The question here is which of 12 crystals of space group P4/mmm that contain platinum has a density of 13.97 g/cm³, to within 0.30 g/cm³. I calculated the density of the candidates one after another with PBE, using VASP.

The table below gives the known mean atomic mass of every candidate.

\begin{tabular}{lr}
\hline
candidate & mean atomic mass (u) \\
\hline
Mn2Fe4CoPt & 73.4 \\
Au6PdPt & 185.4 \\
Zn2AlPt3 & 123.8 \\
Co9PdPt2 & 85.6 \\
LaZnPt2 & 148.6 \\
Pt5SnPb & 185.9 \\
InPt5As & 166.4 \\
Mn2ZnPt & 92.6 \\
CoPt & 127.0 \\
ZnCdPt2 & 142.0 \\
Co3Pt2Mo5 & 104.7 \\
Al2Pt & 83.0 \\
\hline
\end{tabular}

For crystals of space group P4/mmm that contain platinum, previous results indicate that the density is mostly higher when the mean atomic mass is higher. This guided my selection.

My first calculation was for ZnCdPt2, giving 14.67 g/cm³. This is too high, so I turned to a crystal with a lower mean atomic mass: CoPt, whose mean atomic mass is 127.0 u. It gave 15.64 g/cm³. The calculation for CoPt departs from the rule of thumb, moving away from the target. Other factors besides the mean atomic mass evidently play a role. I proceeded with the search. With the result too high, I selected Co3Pt2Mo5, which has a lower mean atomic mass of 104.7 u. It yielded 12.48 g/cm³. A straight line through the last two results puts the target at a mean atomic mass of about 115.2 u. Of the remaining candidates, Zn2AlPt3 comes closest, at 123.8 u, and it gave 14.03 g/cm³. With this result inside the tolerance, I identified this crystal as the one sought.